The aim here is to find the strain along [001] under uniaxial stress at which ZrHfSe4 (I-4m2) has a volume per atom of 25.567 Å³, to within 0.070 Å³. The runs were done with PBEsol in GPAW 26.7.0. Bear in mind that we can only look at -3, -1.5, 0, +1.5 and +3 %, since those are the settings for which runs can be done here.

The search begins at 0 %, which gives 25.238 Å³. The value so far is too low. Since stretching a crystal usually gives it more volume, the next setting to try is +3 %, which gives 25.907 Å³. A straight-line estimate through the last two runs lands at about +1.5 %. Since +1.5 % is the nearest available setting, that was run next, giving 25.575 Å³. That meets the target within the tolerance, which ends the search after three runs.